Tuning the lattice parameter a of ScN (rock salt) by share of Sc replaced by In

The aim is to find the share of Sc replaced by In that brings the lattice parameter a of ScN (rock salt) to 4.637 Å, to within 0.009 Å. Each run is a calculation with PET-OMat-S in UPET. Calculations are available only at 0, 25, 50, 75 and 100 %.

The first run, at 75 %, gives 4.667 Å.

This is above the target. One run does not show which way to go, so a second run is made at 25 %. It gives 4.571 Å.

By a linear estimate from the last two runs, the target lies at about 59 %. The closest setting that can be used is 50 %, and it gives 4.620 Å.

The settings 50 % and 75 % are neighbours, and the target of 4.637 Å lies between their results, yet neither result falls within the tolerance. The closer of the two is 50 %, with 4.620 Å. A straight line between the two results would reach the target at about 59 %.

The runs are listed here in the order in which they were made.

| share replaced (%) | a (Å) |
|---|---|
| 75 | 4.667 |
| 25 | 4.571 |
| 50 | 4.620 |